Locating a target maximum zone-centre phonon frequency without LO shift for Si7Ge (Pmm2) by scanning the pressure

For Si7Ge (Pmm2), the pressure giving a maximum zone-centre phonon frequency without LO shift of 560 cm⁻¹ within 1 cm⁻¹ is sought through Tersoff calculations in LAMMPS 22 Jul 2025. We considered exclusively the values 0, 1, 2, 3 and 4 GPa.

At 0 GPa, the initial calculation yields 531 cm⁻¹. Starting from the outermost setting produced a result that was too low. This leaves one side of the range, and 1 GPa is tried next, giving 539 cm⁻¹. A straight line through the last two runs reaches the target near 3.6 GPa. The nearest available setting, 4 GPa, gives 559 cm⁻¹. This value is within the tolerance, and the search stops here after three runs.